At which pressure does the mean nearest-neighbour distance of SiSnPb4 (P3m1) reach 2.768 Å, within 0.006 Å? Calculations with PET-MAD-S 1.6 in UPET 0.3.1 answer this. We can run at 0, 1.5, 3 and 4.5 GPa. No other settings are possible.

A run at 0 GPa comes first. It gives 2.817 Å. The current value is too high. The next setting follows from physics, because pressure usually brings the atoms closer together. We choose 1.5 GPa. It yields 2.785 Å.

A linear estimate from the last two runs points to about 2.3 GPa. We run at 3 GPa, the closest setting available. The result is 2.757 Å. No setting meets the target. The results for the neighbours 1.5 GPa and 3 GPa bracket 2.768 Å, but both miss the tolerance. The nearest is 3 GPa, at 2.757 Å. Linear interpolation puts the target near 2.4 GPa.